**Finding the biaxial strain in the (001) plane that gives Ti6AlNi (Pm-3) a chosen in-plane stress**

Target: an in-plane stress of -0.93 GPa for Ti6AlNi (Pm-3), within 0.20 GPa, reached by adjusting the biaxial strain in the (001) plane. Method: optPBE-vdW, in VASP. We can perform runs at -1, -0.5, +0.5 and +1 %, but at no other settings.

At -1 %, the starting point, the calculation gives -2.07 GPa.
So far the result is too low. It is known that more stretching needs more tensile stress. The search therefore continues with +0.5 %, and the calculation returns 0.97 GPa.
A straight line through the last two runs reaches the target at about -0.44 %. The nearest available setting is -0.5 %, which gives -1.01 GPa.
With this the target of -0.93 GPa is met within the tolerance, and the search is complete.